### HfTiB2 (P2_1/m): setting the strain normal to the plane with the biaxial strain in the (001) plane

The question here is at which biaxial strain in the (001) plane the strain normal to the plane of HfTiB2 (P2_1/m) reaches 0.234 %, within 0.050 %. We answer it with PET-OMat-S calculations in UPET. The available settings are limited to -1, -0.5, +0.5 and +1 %.

Starting at -1 %, the result is 0.455 %.

Our current value is too high, and a crystal that is stretched in a plane usually gets thinner across it. The search therefore moves to -0.5 %, which gives 0.228 %.

The result is close enough to the target, so we are done after two runs.